We determine the share of Se replaced by S at which the volume per atom of CdSe (zinc blende) reaches 25.8 Å³ within 0.2 Å³, using r2SCAN calculations in VASP 6.6.1. Calculations are available only at the following settings: 0, 25, 50, 75 and 100 %.

The first run, at 50 %, gives 27.2 Å³. The result is above the target. A single run does not indicate the direction, so 75 % is tested next, giving 26.3 Å³. Taking the last two results as linear gives about 89 % for the target. The nearest available setting is 100 %, with 25.5 Å³. The search ends without a match. Adjacent settings 75 % and 100 % bracket the target of 25.8 Å³, yet both results fall outside the tolerance. The nearest result is 25.5 Å³, from 100 %, and a straight line between the two reaches the target near 91 %.

The following table gives each run described above, in the order in which it was made.

| share replaced (%) | volume per atom (Å³) |
|---|---|
| 50 | 27.2 |
| 75 | 26.3 |
| 100 | 25.5 |